Calculations with r2SCAN in VASP were performed for one candidate at a time, to identify which of 14 crystals that contain oxygen has a volume per atom of 19.8 Å³ within 0.4 Å³. The mean atomic mass of each candidate, known beforehand, is listed below.

| candidate | structure | mean atomic mass (u) |
|---|---|---|
| LaInO3 | Pnma | 60.35 |
| Y2ScAlO6 | P-6m2 | 34.57 |
| TaBrO2 | P4/mmm | 73.21 |
| MgGe2SnO7 | C2 | 36.39 |
| Be3CdO4 | I-42m | 25.43 |
| ZrTiSn2O6 | P4/mmm | 47.25 |
| CuSnO3 | R32 | 46.05 |
| AlAg3O3 | R32 | 56.94 |
| MgScNO | P4/mmm | 24.82 |
| LaTiO3 | cubic perovskite | 46.95 |
| Lu2ScAlO6 | I4/m | 51.79 |
| CsNO | Amm2 | 54.31 |
| KLaGeO4 | P4/nmm | 44.95 |
| YScO3 | P6_3/mmc | 36.37 |

Earlier results for crystals that contain oxygen show that those with a higher mean atomic mass mostly have a larger volume per atom. This trend guided the choice of candidates.

1. For AlAg3O3, the first candidate, the calculated volume per atom is 14.9 Å³.
2. The value lies below the target. TaBrO2, whose mean atomic mass is higher at 73.21 u, was calculated next and gives 19.7 Å³.

The result matches the target of 19.8 Å³ within the tolerance, so this is the crystal sought.